The task is to find a crystal with a mean nearest-neighbour distance of 1.821 Å, within 0.040 Å, among 12 crystals that contain platinum. The mean nearest-neighbour distance of each candidate is computed separately with PBEsol in GPAW. The table lists the known mean atomic mass of every candidate.

```
candidate   structure  mean atomic mass (u)
PtH4           I4_1md                    40
TiPt             Pmma                   121
NiPdPt2Si4         Pm                    83
Cs2PtS2          Immm                   105
Fe9Pd2Pt       P4/mmm                    76
Ga4Pt            Ccce                    95
PtRhRu2          P4mm                   125
PtRhMo2          P3m1                   122
Co2NiPtGe4         Pm                    83
Fe9PtSn2         Cmmm                    78
LiAgPtH2         C2/c                    62
BaPtSi3          I4mm                    83
```

The choice is guided by a trend seen in earlier results for crystals that contain platinum: a higher mean atomic mass mostly comes with a larger mean nearest-neighbour distance.

Start with TiPt. The result is 2.726 Å. This result is too high. A crystal with a lower mean atomic mass is tried next. That is LiAgPtH2, with a mean atomic mass of 62 u. It gives 1.803 Å. Since this agrees with the target 1.821 Å, the crystal sought has been found.